The target is an effective electron mass of 0.399 mₑ with a tolerance of 0.020 mₑ, among 13 crystals that contain chlorine. Calculations use r2SCAN in VASP, one candidate at a time. Each candidate's band gap is already available from earlier calculations, as shown here.

| candidate | structure | band gap (eV) |
|---|---|---|
| CsSnBr2Cl | P4/mmm | 0.673 |
| AlCdS2Cl | P2/m | 1.783 |
| KCdCClO3 | P-6m2 | 2.142 |
| SnPbCl2F2 | P4mm | 2.930 |
| NaTlCl3 | Fm-3m | 1.069 |
| Li5Cl2F3 | R-3m | 5.579 |
| CsCdBrCl2 | P4/mmm | 1.985 |
| RbClO3 | R3m | 5.734 |
| Cs2BrCl | Heusler | 5.551 |
| PbBrCl | Cmmm | 3.068 |
| Cs6S2ICl | P-6m2 | 2.175 |
| RbAuCl3 | C2/m | 0.880 |
| Al2Cl3F3 | Fmmm | 3.143 |

Earlier calculations on crystals that contain chlorine show band gaps and effective electron masses rising mostly together: a larger band gap tends to come with a larger effective electron mass. The search relies on this.

The first candidate is PbBrCl, with an effective electron mass of 0.341 mₑ. Since the value falls short of the target, we pick Al2Cl3F3, with a larger band gap of 3.143 eV. Its result is 0.397 mₑ. This is the crystal the search was looking for. It took two runs.